**Locating, among crystals that contain aluminium, a crystal of given formation energy**

Among 12 crystals that contain aluminium, I looked for one with a formation energy of −1.423 eV/atom within 0.050 eV/atom, calculating the formation energy with PET-OMAD-S+D3(BJ) in UPET 0.3.1 for one candidate at a time. The mean atomic mass of each candidate is already known and is listed in the table below.

\begin{tabular}{lr}
\hline
candidate & mean atomic mass (u) \\
\hline
Al3GaIn2As3P3 (Cm) & 58 \\
GaAlN2 (Cm) & 31 \\
Al3GaSbAs2P (Pm) & 57 \\
AlB5N6 (P-62m) & 14 \\
AlN (wurtzite) & 20 \\
AlCuTe2 (I-42d) & 86 \\
Al4In3As6N (R3m) & 65 \\
Sc2Al3GaN6 (Cm) & 27 \\
Sc2AlGa2N5 (R3m) & 33 \\
ScAl2GaN4 (R-3m) & 28 \\
Al2In5As6P (Imm2) & 79 \\
AlGa5N6 (P3m1) & 38 \\
\hline
\end{tabular}

For crystals that contain aluminium, previous results indicate that the formation energy is mostly higher when the mean atomic mass is higher. This guided my selection. The first candidate was Al3GaIn2As3P3, for which I obtained a formation energy of −0.304 eV/atom. The value exceeds the target. I therefore chose a candidate with a lower mean atomic mass, namely AlN (20 u), and obtained −1.555 eV/atom. A straight line through the last two results puts the target at a mean atomic mass of about 24 u. Of the remaining candidates, Sc2Al3GaN6 comes closest, at 27 u, and it gave −1.434 eV/atom. This crystal is therefore the one I was looking for.